## Setting the biaxial strain in the (0001) plane to match a wanted in-plane stress for ZrNb2SnS8 (P3m1)

Goal of this workflow: an in-plane stress of −2.9 GPa (within 0.3 GPa) for ZrNb2SnS8 (P3m1), reached by adjusting the biaxial strain in the (0001) plane. Each run is a PBE+D3(BJ) calculation in the unnamed plane-wave code. The set of settings that can be run is fixed to -1.6, -0.8, +0.8 and +1.6 %.

Running at +0.8 % first, we obtain 1.4 GPa. Running −0.8 % next gives −1.5 GPa. This setting was chosen because the value was too high and more stretching needs more tensile stress. A linear estimate from the last two runs suggests −1.57 %. The nearest setting on offer is −1.6 %, and it gives −3.0 GPa. That is close enough to −2.9 GPa, and the search ends after three runs.